Among 10 crystals of space group R3m, which one has a band gap of 0.56 eV? The tolerance is 0.06 eV. Candidates are calculated one after another with WC in SIESTA. The crystal structures were relaxed beforehand with HSE06. The following table gives the mean atomic mass of all candidates. These values were available before the search.

| candidate | mean atomic mass (u) |
|---|---|
| InHgPSe | 106.3 |
| Mg2Zn3TeSe4 | 68.8 |
| ZnIn4As4S | 85.6 |
| Ga4CdSb4Se | 95.7 |
| Mg2Zn2SeS3 | 44.3 |
| Sc4ZnAs4S | 57.7 |
| ZnAl4As4S | 50.5 |
| Zn2Cd2SeS3 | 66.3 |
| Zn2Hg2SeS3 | 88.4 |
| ZnGa4As4S | 67.6 |

Earlier results indicate a rule for crystals of space group R3m. Those with a higher mean atomic mass mostly show a smaller band gap. The search relies on this rule.

The search begins with InHgPSe, which gives a band gap of 0.00 eV.

Too low, so we move to a lower mean atomic mass. The candidate is Zn2Hg2SeS3, at 88.4 u. The calculation yields 0.27 eV.

A straight line through the last two results puts the target at a mean atomic mass of about 69.2 u. Of the crystals left, Mg2Zn3TeSe4 comes nearest with 68.8 u, and it gives 0.59 eV.

This crystal fulfils the target of 0.56 eV. The search is complete.